## Among crystals that contain gold: a crystal with a specified maximum zone-centre phonon frequency without LO shift

One candidate at a time, the maximum zone-centre phonon frequency without LO shift of 10 crystals that contain gold is calculated with LDA in SIESTA until one comes to 222.5 cm⁻¹ within 3.0 cm⁻¹. Earlier calculations give the following bulk modulus for each candidate.

| candidate | bulk modulus (GPa) |
|---|---|
| CuAuSn2 (Pmma) | 98.6 |
| ZnGaAu (half-Heusler) | 109.6 |
| NaAuSe (P6_3/mmc) | 48.9 |
| InAgAu3 (P3m1) | 128.9 |
| AlGaAu (half-Heusler) | 107.8 |
| TaAu3S4 (P-43m) | 42.5 |
| Ag3Au2 (R-3m) | 158.1 |
| CdAu3Sn (P3m1) | 128.5 |
| MgAu (CsCl type) | 111.3 |
| GaAu3 (Cu3Au type) | 163.3 |

For crystals that contain gold, earlier data link a higher bulk modulus to a lower maximum zone-centre phonon frequency without LO shift in most cases, and this steers the selection.

Starting with GaAu3, the calculated maximum zone-centre phonon frequency without LO shift is 162.4 cm⁻¹.

The last result is too low, so a crystal with a lower bulk modulus comes next: CdAu3Sn, at 128.5 GPa. It gives 177.2 cm⁻¹.

Below target. Next is AlGaAu, whose bulk modulus is lower, at 107.8 GPa. It returns 240.6 cm⁻¹.

A linear estimate from the last two results places the target near a bulk modulus of 113.7 GPa. The closest remaining candidate is MgAu, at 111.3 GPa, which gives 221.5 cm⁻¹.

The result is close enough to the target, and the search among crystals stops here.